At which pressure does the density of Ca2SbPO6 (Fm-3m) reach 4.70 g/cm³, within 0.02 g/cm³? This is determined here through PBE calculations in VASP 6.6.1. Calculations are available only at the following settings: 0, 4, 8 and 12 GPa.

A first calculation is made at 0 GPa, with the result 4.49 g/cm³.

At this stage the result is too low. It is known that pressure raises the density. The search therefore moves to 8 GPa, where the value is 4.71 g/cm³. The target is thereby reached within the tolerance, which ends the search after a total of two runs.